Films with (110) faces that contain oxygen screened for a target band gap

Target: band gap of 6.5 eV, within 0.1 eV, among 12 films with (110) faces that contain oxygen. Method r2SCAN, program unnamed, one candidate per run.

Values of mean nearest-neighbour distance for the candidates are known from earlier calculations and are given in the following table.

```
candidate,crystal structure,film,mean nearest-neighbour distance (Å)
Ca2Ge3O8(110),C2/m,5.1 Å,1.84
Ti3Pb2O8(110),C2/m,5.3 Å,1.92
SiO2(110),C222_1,4.4 Å,1.62
Ba4P2O(110),Cmce,13.0 Å,2.82
ScTaO4(110),P2/c,3.7 Å,1.94
Bi2SeO6(110),Ccce,8.0 Å,1.89
LaTaO4(110),Cmc2_1,7.6 Å,1.98
ZnO(110),P4_2/mnm,17.6 Å,1.92
Mg5Ni2O7(110),–,"10 Å, Ni at the surface",2.04
SnSiO4(110),C222_1,15.4 Å,1.68
Ag2O3(110),Fdd2,16.2 Å,1.98
SnPbO3(110),Cmcm,12.4 Å,2.10
```

Earlier results for films with (110) faces that contain oxygen show that those with a larger mean nearest-neighbour distance mostly have a smaller band gap. This trend, which holds for films with (110) faces that contain oxygen, was used to guide the choice.

1. The first candidate is LaTaO4(110). Its band gap comes out as 4.4 eV.
2. The value falls short of the target. A smaller mean nearest-neighbour distance is chosen, that of SnSiO4(110) (1.68 Å), giving 3.3 eV.
3. The result for SnSiO4(110) moved away from the target, against the rule of thumb. The mean nearest-neighbour distance is therefore not all that counts. The search is continued. Since the result is too low, SiO2(110) follows, its mean nearest-neighbour distance being smaller at 1.62 Å. It gives 6.4 eV.

With this result the search ends, since this crystal is the one being looked for.